We seek the thickness of a film with (100) faces at which SrAl4 (I4/mmm) has a mean nearest-neighbour distance of 2.806 Å. A deviation of 0.001 Å is accepted. The mean nearest-neighbour distance is calculated with PBEsol, using GPAW. Runs are possible at 6.6, 8.8, 11 and 13.2 Å, and at no other setting.

We begin at 11 Å. The result is 2.784 Å. So far the value is too low. To learn which way to go, we calculate at 8.8 Å as well. This gives 2.790 Å. The last step went the right way, but not far enough. The next run is at 6.6 Å, further on. It gives 2.805 Å. With 2.805 Å at 6.6 Å, the target is met. The search is finished after three runs.